# Reaching a target volume per atom in GaIn3Bi3Sb (Pmm2) by varying the strain along [100] under uniaxial stress

Which strain along [100] under uniaxial stress gives GaIn3Bi3Sb (Pmm2) a volume per atom of 27.860 Å³, within 0.004 Å³? We find out by calculation with PBEsol in VASP. Runs are available only at -1, -0.5, 0, +0.5 and +1 %.

The starting point is 0 %. There the value is 27.832 Å³.

So far the value is too low. We know that stretching a crystal usually gives it more volume. The search therefore moves to +1 %. The result is 27.884 Å³.

Draw a straight line through the last two results. It meets the target near +0.54 %. We run the nearest setting, +0.5 %, and get 27.859 Å³.

The target was 27.860 Å³. This result lies within the tolerance, so we stop after three runs.